What share of Sn replaced by Pb brings the lattice parameter a of SiGeSn (Ima2) to 7.226 Å? We accept anything within 0.010 Å and find it with PBEsol calculations in VASP. The settings we can run are 0, 25, 50, 75 and 100 %, and those are the only ones available to us.

Starting at 50 %, we get 7.284 Å. The result is too high, and we need a second point to know which way to move. At 75 % we get 7.374 Å.

Putting a straight line through the last two results puts the target at roughly 34 %. The closest setting is 25 %, and there we get 7.228 Å. That is within the tolerance, and the search stops after three runs.

The table below lists every run from this section, in the order we ran them.

| share replaced (%) | a (Å) |
|---|---|
| 50 | 7.284 |
| 75 | 7.374 |
| 25 | 7.228 |